This part asks at which thickness of a hydrogen-capped film with (11-20) faces the minimum direct gap of SnC (wurtzite) comes to 2.375 eV, with a tolerance of 0.070 eV. To answer this, calculations were run with PBE+D3(BJ) in GPAW. A separate method, PBEsol, was used to relax the crystal structures before these calculations were made. Only a fixed set of settings is available for the runs, namely 5.3, 7.1, 8.9 and 10.7 Å.

At 10.7 Å, the first calculation gives 2.089 eV.

Since the first result was too low and it came from the setting at the very end of the range, the search had to move in the only direction left. This led to 8.9 Å, which gave 2.345 eV. With this value inside the tolerance, the search is finished.